# Screening of crystals of four elements for a target effective hole mass

The question addressed is which of 15 crystals of four elements has an effective hole mass of 1.13 mₑ, within 0.10 mₑ. The effective hole mass is calculated one candidate at a time with PBE in CP2K. Below, the candidates are listed together with their band gap, known from earlier calculations.

```json
[
  {"candidate": "Mg2CdHgTe4", "structure": "Cm", "band gap (eV)": 0.93},
  {"candidate": "Li2ZnSnS4", "structure": "Pmn2_1", "band gap (eV)": 1.77},
  {"candidate": "ZnPbTeSe", "structure": "R3m", "band gap (eV)": 0.83},
  {"candidate": "Ca2TiPbO6", "structure": "Fm-3m", "band gap (eV)": 2.02},
  {"candidate": "Al2GeSnO6", "structure": "R3", "band gap (eV)": 1.22},
  {"candidate": "Li3TaTe4O12", "structure": "P1", "band gap (eV)": 3.02},
  {"candidate": "TaInSn2O6", "structure": "P4/mmm", "band gap (eV)": 1.53},
  {"candidate": "Lu2TaPO8", "structure": "Cm", "band gap (eV)": 2.86},
  {"candidate": "Al3In2SbAs4", "structure": "Cm", "band gap (eV)": 0.48},
  {"candidate": "MgZn2Cd2O5", "structure": "R3m", "band gap (eV)": 0.31},
  {"candidate": "Al3Ga2InSb6", "structure": "P1", "band gap (eV)": 0.36},
  {"candidate": "In8TeSeS6", "structure": "Cm", "band gap (eV)": 1.21},
  {"candidate": "ZrTiPd2Sn2", "structure": "P-4m2", "band gap (eV)": 0.50},
  {"candidate": "Mg4SiSnO8", "structure": "P2/m", "band gap (eV)": 3.35},
  {"candidate": "BaCa2Ti3O9", "structure": "Cmmm", "band gap (eV)": 1.73}
]
```

For crystals of four elements, it is known from earlier results that a larger band gap mostly goes with a larger effective hole mass. Candidates are chosen with this in mind.

A first calculation was made for Mg4SiSnO8, giving 2.60 mₑ.

That is too high, so the next candidate should have a smaller band gap: Li2ZnSnS4, with a band gap of 1.77 eV. It gives 0.76 mₑ.

A linear estimate from the last two results places the target near a band gap of 2.09 eV. The closest remaining candidate is Ca2TiPbO6, at 2.02 eV, for which 1.23 mₑ was obtained.

The result matches the target, 1.13 mₑ, and this crystal is accepted. The search is completed after three runs.